### Searching crystals of space group I4mm for a target formation energy

Target: a formation energy of -2.1150 eV/atom ± 0.0900 eV/atom, sought among 17 crystals of space group I4mm. Each candidate is a separate PBEsol calculation in VASP.

For reference, the mean atomic mass of every candidate is given below.

```
candidate,mean atomic mass (u)
In2AuSn2,132.8
TiAlBi2O6,58.9
ZrHfCrN3,60.6
AgAu5Pt6,188.6
TiTaWC3,74.8
SrRhPbO4,66.0
VW2Si3Ge3,80.1
Pd3W2MoSi3,96.3
Ba3SrZr2Pb2O12,64.4
TiPbTeO2,82.9
HgSnPb3S5,110.1
Pb3TeSeS,143.4
CoW2Si3Ge3,81.0
TaSbSe5,99.7
CsFe2SiAs,69.5
BaTiTeO2,69.0
LuMn2AlAs,77.3
```

The choice was guided by earlier results for crystals of space group I4mm: where the mean atomic mass is higher, the formation energy is mostly higher as well.

A first calculation for Pd3W2MoSi3 returns -0.1039 eV/atom. To bring the value down, a candidate with a lower mean atomic mass is needed. TiAlBi2O6, whose mean atomic mass is 58.9 u, gives -2.1437 eV/atom. TiAlBi2O6 meets the target with -2.1437 eV/atom, after two runs.